**Screening sheets that contain germanium for a target electron affinity**

Worked exercise: from a list of 13 sheets that contain germanium, identify one with an electron affinity of 4.351 eV, give or take 0.060 eV. The calculations use PBE in GPAW 26.7.0 and are done one by one. The crystal structures had been relaxed beforehand with rev-vdW-DF2.

The following table lists the band gap of the candidates, as found in earlier calculations.

```
candidate                    form  band gap (eV)
GeI2                 single layer            2.2
GePbS3               single layer            2.2
Ge2PBr               single layer            1.2
GeBi2Te4     parallel, Te over Bi            0.8
MnGeP2Se6                2 layers            0.6
Ge2SeS                   4 layers            1.1
GeS                      2 layers            1.5
TiGeO3               single layer            1.8
Sc2Ge2S5                 2 layers            1.0
Ge2NCl                   2 layers            0.9
GeC         turned 180°, C over C            1.7
Ge2Sb2S5                 2 layers            0.5
GeSnSb4Te8           single layer            0.6
```

In earlier results for sheets that contain germanium, those with a larger band gap have mostly had a smaller electron affinity, so we choose candidates with this in mind. For the first candidate, GeI2, we obtain an electron affinity of 3.699 eV. The result is below the target. The next candidate should have a smaller band gap, and GeS, at 1.5 eV, gives 3.425 eV. Against expectation, GeS moves us away from the target, so the band gap alone cannot guide the choice. We go on. To bring the value up, we move to MnGeP2Se6, whose band gap of 0.6 eV is smaller. Its result is 4.367 eV. This crystal is therefore the one we wanted, found after three runs.